Target mean nearest-neighbour distance of GaInAsP (Cm): scan over biaxial strain in the (010) plane

The mean nearest-neighbour distance of GaInAsP (Cm) was to be brought to 2.4456 Å, within 0.0020 Å, by choice of the biaxial strain in the (010) plane. The runs used PET-OMat-S in UPET. Runs were possible only at the following settings: -3, -2, -1 and 0 %.

The first run, at 0 %, gave 2.4737 Å. With the value so far too high, the search moved to the side indicated by the physics, because stretching a crystal usually moves its atoms apart. The run at -1 % gave 2.4603 Å. From the last two runs, a linear estimate pointed to about -2.1 %. At -2 %, the nearest setting available, the result was 2.4464 Å. That met the target of 2.4456 Å within the tolerance, so the search stopped.